# Searching crystals of space group P-3m1 that contain oxygen for a wanted volume per atom

I looked for a crystal among 10 crystals of space group P-3m1 that contain oxygen whose volume per atom is 10.64 Å³, allowing 0.30 Å³ either way, using PBEsol in VASP 6.6.1 on one candidate at a time.

The candidates and their mean atomic masses, which are already known:

```
candidate    mean atomic mass (u)
CsAlMo2O8                      40
Li2AlRhO4                      26
BaLi2MgP2O8                    26
AlAu2BiO4                      87
SrLa2Hf3O9                     70
GaAu2BiO4                      92
Ce2ZrO6                        52
SiGeO4                         27
InAu2BiO4                      98
Li2MnO2                        20
```

Earlier results for crystals of space group P-3m1 that contain oxygen show that those with a higher mean atomic mass mostly have a larger volume per atom. I use this to guide the choice.

The first candidate is AlAu2BiO4, and its volume per atom comes out as 13.70 Å³.

That is too high, so I take a crystal with a lower mean atomic mass: Ce2ZrO6, with 52 u. It gives 12.34 Å³.

The result is too high. Next is CsAlMo2O8, whose mean atomic mass is lower at 40 u, and it gives 17.92 Å³.

The rule of thumb fails for CsAlMo2O8: the result moved away from the target. Clearly the mean atomic mass is not all that matters. I keep searching. To bring the value down I go to a lower mean atomic mass: Li2AlRhO4 at 26 u gives 10.70 Å³.

This crystal meets the target within the tolerance, and I stopped after four runs.